Finding a crystal with a given defect formation energy among point defects in crystals that contain niobium

This search runs through 10 point defects in crystals that contain niobium, one calculation at a time, until one has a defect formation energy of 1.2 eV, within 0.2 eV. All calculations use PBEsol in VASP. Here is the maximum shift of a host atom for each candidate, as found in earlier calculations.

```json
[
  {"candidate": "Ta2Nb3CN4", "crystal structure": "Cm", "defect": "Nb vacancy (next to 2 C and 4 N), cell of 29 atoms", "max. shift of a host atom (Å)": 0.162},
  {"candidate": "TaNbN2", "crystal structure": "P-3m1", "defect": "Nb vacancy, cell of 35 atoms", "max. shift of a host atom (Å)": 0.136},
  {"candidate": "Ti3NbO8", "crystal structure": "P2/m", "defect": "O vacancy (site 2 of 4), cell of 23 atoms", "max. shift of a host atom (Å)": 0.349},
  {"candidate": "TaNb2N3", "crystal structure": "P-6m2", "defect": "N vacancy (next to 6 Nb), +1.5% biaxial strain in the (0001) plane, cell of 23 atoms", "max. shift of a host atom (Å)": 0.017},
  {"candidate": "Ti4Nb3Al9", "crystal structure": "P4/mmm", "defect": "Al-on-Ti antisite (site 2 of 3), cell of 32 atoms", "max. shift of a host atom (Å)": 0.089},
  {"candidate": "TaNbC2", "crystal structure": "P-3m1", "defect": "N interstitial, cell of 33 atoms", "max. shift of a host atom (Å)": 0.312},
  {"candidate": "HfTiNbN3", "crystal structure": "I4mm", "defect": "Nb-on-Ti antisite, cell of 30 atoms", "max. shift of a host atom (Å)": 0.077},
  {"candidate": "Nb2N", "crystal structure": "P-31m", "defect": "Nb interstitial, cell of 28 atoms", "max. shift of a host atom (Å)": 0.421},
  {"candidate": "TaNbP4", "crystal structure": "Cm", "defect": "P-on-Ta antisite, cell of 36 atoms", "max. shift of a host atom (Å)": 0.161},
  {"candidate": "TaNbCN", "crystal structure": "R3m", "defect": "C-on-N antisite, cell of 28 atoms", "max. shift of a host atom (Å)": 0.050}
]
```

In earlier results for point defects in crystals that contain niobium, the maximum shift of a host atom and the defect formation energy have mostly risen together, so that a larger maximum shift of a host atom meant a higher defect formation energy. The search follows this trend. The calculation for the Nb vacancy in Ta2Nb3CN4, the first candidate, gives 4.1 eV. This is too high, so the next candidate should have a smaller maximum shift of a host atom: the C-on-N antisite in TaNbCN, with 0.050 Å. It gives 1.1 eV. The value now falls within the accepted range around the target, so this is the crystal the search was after.